To find where the volume per atom of PbS (CsCl type) comes to 22.71 Å³, within 0.10 Å³, we vary the pressure and calculate each setting with PBEsol in VASP 6.6.1. We can compute the crystal only at 0, 1.5, 3 and 6 GPa.

The search opens at 0 GPa with a result of 22.93 Å³. The current value is too high. It is known that pressure lowers the volume per atom, so the search shifts to 1.5 GPa and finds 22.44 Å³. The target of 22.71 Å³ falls in the gap between neighbouring settings 0 GPa and 1.5 GPa, and both results miss it by more than the tolerance. The search therefore settles on the nearer one, 0 GPa, with 22.93 Å³, and notes that a straight line between the two results meets the target at about 0.7 GPa.